The density of Hf4CN3 (R-3m) depends on the share of Hf replaced by Zr. Using PET-OMAD-S in UPET 0.3.1, we search for the setting that brings it to 10.51 g/cm³, within 0.30 g/cm³. The setup permits calculations at 0, 37.5, 62.5, 87.5 and 100 %, and no other values can be chosen.

We begin at 37.5 % and obtain 11.25 g/cm³. The result exceeds the target. With only one run, the direction is not yet known, so 0 % is tried next, giving 13.75 g/cm³. The last step went in the wrong direction, so the next run is made on the other side, at 87.5 %. It gives 8.02 g/cm³. Since the results at 37.5 % and 87.5 % enclose the target, 62.5 % is chosen next. The value there is 9.62 g/cm³. The settings 37.5 % and 62.5 % are neighbours, and the target of 10.51 g/cm³ lies between their results, but neither result is within the tolerance. The closer of the two is 37.5 %, with 11.25 g/cm³. A straight line between the two results reaches the target at about 49 %.